We search 13 films that contain gallium for one with a surface energy of 1.53 J/m², within 0.05 J/m², computing candidates one by one with MACE-MPA-0+D3(BJ) in MACE.

Known values of the mean nearest-neighbour distance, taken from earlier calculations, are given for all candidates in the table.

| candidate | crystal structure | film | mean nearest-neighbour distance (Å) |
|---|---|---|---|
| Al4GaSb4P(11-20) | R3m | 8.5 Å | 2.548 |
| Al2GaN3(010) | Imm2 | 9.4 Å | 1.863 |
| GaAs(110) | zinc blende | 10.2 Å | 2.445 |
| LiGaO2(010) | Pna2_1 | 9.6 Å | 1.851 |
| Ga2PN(100) | Pmn2_1 | 5.2 Å | 2.003 |
| Ga2In3As3P2(11-20) | R3m | 8.4 Å | 2.466 |
| Sr2GaSbO6(100) | I4/m | 5.5 Å | 2.021 |
| GaInS3(11-20) | R3c | 6.4 Å | 2.321 |
| AlGaInAs3(11-20) | P3m1 | 6.3 Å | 2.469 |
| Al2GaSb3(11-20) | P3m1 | 8.7 Å | 2.645 |
| GaN(10-10) | wurtzite | 13.8 Å | 1.907 |
| Al2Ga2GeO8(001) | C2/m | 15.2 Å | 1.832 |
| GaPO4(100) | I-4 | 9.9 Å | 1.595 |

Among films that contain gallium, a larger mean nearest-neighbour distance has mostly gone with a lower surface energy in earlier results, and the search uses this as a guide. We start with AlGaInAs3(11-20), which gives 0.76 J/m². Since the result falls short, the next pick has a smaller mean nearest-neighbour distance: Sr2GaSbO6(100) at 2.021 Å, yielding 1.24 J/m². A linear estimate based on the last two results gives a mean nearest-neighbour distance of about 1.750 Å. Of the remaining crystals, Al2Ga2GeO8(001) is closest at 1.832 Å, and its result is 1.51 J/m². This crystal is the one sought, so the search ends after three runs.